### Progress report: biaxial strain in the (010) plane and the strain normal to the plane of Ga2O3 (C2/m)

The aim of this search is the biaxial strain in the (010) plane that brings the strain normal to the plane of Ga2O3 (C2/m) to -0.54 % within 0.09 %. All runs use GFN1-xTB in tblite 0.8.0. Runs are possible only at -1.5, -0.75, +0.75 and +1.5 %, so the answer has to come from these settings.

At -0.75 % I get 0.43 %. The value so far was too high. Since a crystal that is stretched in a plane usually gets thinner across it, I moved to +0.75 %, on the side this points to, and obtained -0.49 %. That result, -0.49 % at +0.75 %, is close enough to -0.54 %, and the search ends here after two runs.